### Ge (P6_3/mmc): finding the biaxial strain in the (0001) plane that gives a chosen density

For Ge (P6_3/mmc) I wanted the biaxial strain in the (0001) plane at which the density reaches 4.856 g/cm³, within 0.010 g/cm³. I searched for it with GFN1-xTB calculations in tblite 0.8.0. The available settings are 0, +1, +2 and +3 %. No runs are possible between or beyond these values.

I began with a run at 0 % and got 4.951 g/cm³.
The value so far is too high. Since stretching a crystal usually lowers its density, I moved to +2 %, which gave 4.818 g/cm³.
A straight line through the last two runs reaches the target at about +1.4 %. The nearest setting available is +1 %, and it gave 4.883 g/cm³.
This search ended without a match. +1 % and +2 % are next to each other among the available settings, and their results enclose 4.856 g/cm³, yet both fall outside the tolerance. I record +1 % as the closest, with 4.883 g/cm³. Interpolating linearly between them puts the target at about +1.4 %.